We look among 14 crystals of space group P3m1 for one whose density is 2.5 g/cm³, to within 0.3 g/cm³. Each candidate is calculated separately with MACE-MPA-0 in MACE.

The mean atomic mass of every candidate is already known:

```
candidate	mean atomic mass (u)
Zn2BeSeS2	47.1
Co2CuW	91.3
Al2In4PN5	51.2
Zr2SiGeO8	34.3
MgZn4CoO6	36.7
CuAuSnBi	147.1
Al2SbP	51.7
AlIn3As2N2	68.7
Zr3Nb3C4	60.0
NbMo2CN2	54.1
AlAuTe2	119.8
HfTiMo2CN3	59.0
HfTa3C2N2	96.7
Cu6Te2Se3S	75.5
```

Earlier results on crystals of space group P3m1 link the two properties. Where the mean atomic mass is higher, the density is mostly higher as well, and this guides which candidate to try.

Al2SbP first. Its density is 3.4 g/cm³.

Too high. So next a crystal with a lower mean atomic mass: Zn2BeSeS2, whose mean atomic mass is 47.1 u. It gives 4.0 g/cm³.

The result for Zn2BeSeS2 moved away from the target, against the rule of thumb. So the mean atomic mass is not all that counts. The search goes on. Since that is too high, we pick a crystal with a lower mean atomic mass, namely Zr2SiGeO8 at 34.3 u. It gives 2.3 g/cm³.

That settles it. This crystal is the one looked for.